Screening crystals with the half-Heusler structure for a required mean nearest-neighbour distance

We look among 13 crystals with the half-Heusler structure for one with a mean nearest-neighbour distance of 2.83 Å, to within 0.02 Å. Each candidate is calculated separately with PBE+D3(BJ) in CP2K 2026.2. The table below gives the known mean atomic mass of each candidate.

```json
[
  {"candidate": "SrHF", "mean atomic mass (u)": 36},
  {"candidate": "LiAgSe", "mean atomic mass (u)": 65},
  {"candidate": "LiMgSn", "mean atomic mass (u)": 50},
  {"candidate": "KNaO", "mean atomic mass (u)": 26},
  {"candidate": "LiZnAs", "mean atomic mass (u)": 49},
  {"candidate": "LiAgO", "mean atomic mass (u)": 44},
  {"candidate": "MgAuSn", "mean atomic mass (u)": 113},
  {"candidate": "MgCuSn", "mean atomic mass (u)": 69},
  {"candidate": "LiHgP", "mean atomic mass (u)": 80},
  {"candidate": "LiAgTe", "mean atomic mass (u)": 81},
  {"candidate": "CaHF", "mean atomic mass (u)": 20},
  {"candidate": "ZnInAs", "mean atomic mass (u)": 85},
  {"candidate": "LiAgS", "mean atomic mass (u)": 49}
]
```

Among crystals with the half-Heusler structure, a higher mean atomic mass has mostly gone with a larger mean nearest-neighbour distance in earlier results, and this guides which candidate to try next.

The first candidate is LiZnAs, and its mean nearest-neighbour distance comes out at 2.54 Å.

To bring the value up toward the target, we try a higher mean atomic mass. ZnInAs, at 85 u, gives 2.84 Å.

This crystal falls within the tolerance of the target, so the search ends with it.